Here I determine the biaxial strain in the (111) plane at which SiC (zinc blende) reaches a minimum direct gap of 4.25 eV, within 0.01 eV, by calculation with PBEsol in VASP 6.6.1. The settings available to me are 0, +1, +2 and +3 %, and nothing in between.

A first run at 0 % yields 4.44 eV.

Starting from the extreme setting gave a value that is too high, so I move inward to +1 %. The result is 4.35 eV.

I draw a straight line through the last two results. It meets the target near +2.1 %, so I run at +2 %, the closest setting, and get 4.25 eV.

With this I have met the target of 4.25 eV after three runs.